To find which of 11 crystals that contain gallium reaches a Debye temperature of 451 K (within 9 K), I calculated candidates one after the other using MACE-MPA-0 in MACE 0.3.16.

Here is the volume per atom for each candidate, taken from earlier calculations:

| candidate | structure | volume per atom (Å³) |
|---|---|---|
| Ba3Ga2O6 | I4/mmm | 16.1 |
| LaGaGe | P-6m2 | 23.5 |
| AlGa4Sb2As3 | Cm | 25.9 |
| Ga2GeO5 | C2/c | 11.4 |
| Ga2Fe | P4/mmm | 14.8 |
| Ga5Sb4As | Imm2 | 28.6 |
| TaGaO4 | P2/c | 11.0 |
| Y4GaN5 | R-3m | 13.7 |
| Sc5Ga2N7 | C2/m | 11.0 |
| ScGa3In2N6 | Cm | 13.6 |
| Al2Ga2In2SbAs5 | C2 | 26.5 |

Earlier results for crystals that contain gallium show that those with a larger volume per atom mostly have a lower Debye temperature, so I used that to guide the choice.

The first candidate was Al2Ga2In2SbAs5, and its Debye temperature came out as 263 K. Since the result was too low, I moved to a crystal with a smaller volume per atom, Ba3Ga2O6 (16.1 Å³), and got 351 K. To bring the value up, I chose Ga2GeO5, with a smaller volume per atom of 11.4 Å³, and it gave 491 K. Drawing a straight line through the last two points suggests a volume per atom of roughly 12.7 Å³. The closest remaining candidate is ScGa3In2N6, at 13.6 Å³, which gave 447 K. That matches the target of 451 K, so the search among the crystals ended here after four runs.